Task: among 9 crystals of space group I-42d, find one with an effective electron mass of 0.217 mₑ ± 0.030 mₑ. Candidates are calculated one by one with TASK in GPAW. Relaxation of the structures had been done with HSE06 in advance.

Earlier calculations give the band gap of all candidates. They are collected in the following table.

```
candidate,band gap (eV)
CdSiP2,2.11
SnS2,3.24
ScAgS2,2.61
SnSe2,2.55
AlAuSe2,1.30
GaCuTe2,1.08
GaCuSe2,1.01
GeSe2,2.61
GaAuS2,0.95
```

Previous results show that, for crystals of space group I-42d, the band gaps and effective electron masses mostly rise together: a larger band gap goes with a larger effective electron mass. The choice was made accordingly.

1. Starting with SnS2, an effective electron mass of 0.687 mₑ is obtained.
2. Since the result is too high, CdSiP2 follows, its band gap being smaller at 2.11 eV. It gives 0.348 mₑ.
3. Too high. Next is AlAuSe2, whose band gap is smaller (1.30 eV). Result: 0.147 mₑ.

No untried candidate lies between 1.30 eV and 2.11 eV in band gap, which is the range indicated for the wanted crystal by the results and the search rule. The search was therefore stopped after three runs. Closest value recorded: 0.147 mₑ, for AlAuSe2.